For a set of 11 crystals that contain iodine, a candidate with a longitudinal speed of sound of 3.10 km/s, within 0.09 km/s, was sought. The calculations were performed with the unnamed code and r2SCAN, one candidate at a time.

Values of the volume per atom are available from earlier calculations for all candidates and are collected in the following table.

```
candidate                  volume per atom (Å³)
FeAsI (Pmn2_1)                             19.6
LaSc2S4I (P4/mmm)                          30.8
K4I3Cl (Im-3m)                             36.8
K4I3Cl (Pm-3m)                             41.8
FeSbI (Pmn2_1)                             22.3
CsSnI3 (cubic perovskite)                  48.2
K2ICl (P4/mmm)                             38.7
RbSnI3 (cubic perovskite)                  47.8
Ba4I2BrClF4 (I4mm)                         27.6
CsPbI3 (cubic perovskite)                  50.8
K4ICl3 (Pm-3m)                             35.2
```

Candidates were selected with the help of earlier results for crystals that contain iodine, which show that a larger volume per atom mostly coincides with a lower longitudinal speed of sound.

The search was started with K4ICl3, giving 3.49 km/s. As the value was too high, K2ICl was taken next because of its larger volume per atom of 38.7 Å³. A value of 3.10 km/s was obtained. With this value, the crystal sought was found, and no further candidates were examined.